Using MACE and MACE-MPA-0, the mean nearest-neighbour distance of 12 crystals of space group I4mm is calculated one candidate at a time until a value of 2.22 Å within 0.02 Å is found.

For every candidate, the mean atomic mass is available in advance, as listed here.

| candidate | mean atomic mass (u) |
|---|---|
| YSc3AlN5 | 32 |
| SrCaRuO4 | 42 |
| TiAlCo | 45 |
| BaFe2SbP | 80 |
| SrTi2PbO6 | 49 |
| HfTi2CN2 | 52 |
| BaTiCuO4 | 45 |
| Zr2NbCN2 | 53 |
| Ti2Cu3RuW2 | 94 |
| LaInRh2Pb | 133 |
| Pt4SiGe3 | 128 |
| ZrTi5CrN7 | 34 |

Among crystals of space group I4mm, a higher mean atomic mass has mostly gone with a larger mean nearest-neighbour distance in earlier results. The choice of candidate is guided by this. A value of 2.06 Å is calculated for the first candidate, BaTiCuO4. With the result too low, BaFe2SbP is calculated next, as its mean atomic mass of 80 u is higher. The value obtained is 2.49 Å. The last two results, joined by a straight line, point to a mean atomic mass of about 58 u. The candidate Zr2NbCN2, with 53 u, lies closest and gives 2.23 Å. The target of 2.22 Å is met, so this is the crystal that was looked for.